The question is at which biaxial strain in the (001) plane the band gap of SrHf2PbO6 (Pmm2) reaches 3.131 eV, within 0.040 eV. This is answered by calculations with PBE in GPAW. Calculations can be carried out at -3, -1.5, 0, +1.5 and +3 % only.

At +3 %, a value of 2.977 eV is obtained.

+1.5 % was taken next, giving 3.147 eV. This follows because the first run, made at an extreme setting, was too low, so only settings on one side were left. The run at +1.5 % gives 3.147 eV, which is within the tolerance. The search is therefore complete after two runs.